### Tuning the band gap of Ga2AsP (Cm) through the biaxial strain in the (010) plane

Here is our question. At which biaxial strain in the (010) plane does the band gap of Ga2AsP (Cm) reach 1.62 eV, within 0.03 eV? We answer it with TASK calculations in GPAW. Keep in mind how the structures were prepared. They were relaxed earlier with r2SCAN. Only the following settings can be chosen for a run: 0, +1, +2 and +3 %.

Let us start with +1 %. The result is 1.99 eV.

We are too high. A single run cannot show the right direction. The second run, at 0 %, gives 2.20 eV.

A straight line through the two latest points crosses the target at roughly +2.8 %. So we go to +3 %, the nearest setting. This gives 1.60 eV.

This value lies within the tolerance. The search ends after three runs.